Screening crystals that contain tin for a target value of the refractive index at 589 nm with excitons

From 14 crystals that contain tin, a crystal is to be identified whose refractive index at 589 nm with excitons is 1.78, within 0.02. The refractive index at 589 nm with excitons is obtained one candidate at a time from G0W0+BSE calculations in VASP. All calculations use crystal structures that had previously been relaxed with HSE06. The following table gives the mean atomic mass of all candidates, as known beforehand.

```
candidate           mean atomic mass (u)
Ba2TiSnO6 (P4mm)                   53.72
BaCaSnO4 (Cmc2_1)                  51.44
Ba2TiSnO6 (Fm-3m)                  53.72
SnSiO4 (F-43m)                     35.13
SiGeSn2O8 (I-4m2)                  38.84
BaSrSnO4 (Cmc2_1)                  58.24
Li8TiSnO8 (Amm2)                   19.45
ZrSiGeSnO8 (I-4m2)                 36.55
SnO2 (rutile)                      50.24
Li8ZrSnO8 (Amm2)                   21.86
Li8GeSnO8 (Amm2)                   20.83
Ca2SnO4 (I4/mmm)                   37.55
SrSnO3 (Pnma)                      50.87
Li8SiSnO8 (Amm2)                   18.35
```

Since earlier results for crystals that contain tin show that a higher mean atomic mass mostly accompanies a higher refractive index at 589 nm with excitons, this relation serves as a guide in choosing among the candidates. The search begins with BaCaSnO4. Its refractive index at 589 nm with excitons is calculated to be 1.96. The result lies above the target. The next choice is therefore SiGeSn2O8, whose mean atomic mass of 38.84 u is lower. Its result is 1.94. The value is too high. Taking Li8ZrSnO8 next, whose mean atomic mass is 21.86 u and thus lower, gives 1.79. The result matches the target of 1.78 within the tolerance, so this crystal is the one looked for, found after three runs.